Screening of crystals that contain oxygen for a chosen density

Among 10 crystals that contain oxygen, one with a density of 5.2 g/cm³ to within 0.1 g/cm³ was sought. Candidates were calculated one at a time with PET-OMAD-S+D3(BJ) in UPET. Each candidate's mean atomic mass, known before the search, is shown below.

| candidate | structure | mean atomic mass (u) |
|---|---|---|
| BaSrTi2O6 | I4mm | 42 |
| SiO2 | Pccn | 20 |
| NiO2 | P-3m1 | 30 |
| NaSrHfBiO6 | F-43m | 59 |
| NaLiTaNbO6 | R3 | 40 |
| Ba2SnO4 | I4/mmm | 65 |
| CdH2O2 | P-3m1 | 29 |
| TaBiO4 | I4_1/amd | 76 |
| MgCdSn2O6 | R3 | 47 |
| Mg7ZnO8 | Cmmm | 23 |

Among crystals that contain oxygen, a higher mean atomic mass has mostly gone with a higher density in earlier results, and the choice of candidates follows this trend. First in line is Ba2SnO4, yielding 6.8 g/cm³. Too high. A crystal with a lower mean atomic mass is chosen, MgCdSn2O6 (47 u), and gives 6.6 g/cm³. As the value is above the target, NiO2 is chosen next for its lower mean atomic mass of 30 u, and it gives 5.2 g/cm³. This matches 5.2 g/cm³ within the tolerance, and the search ends with this crystal.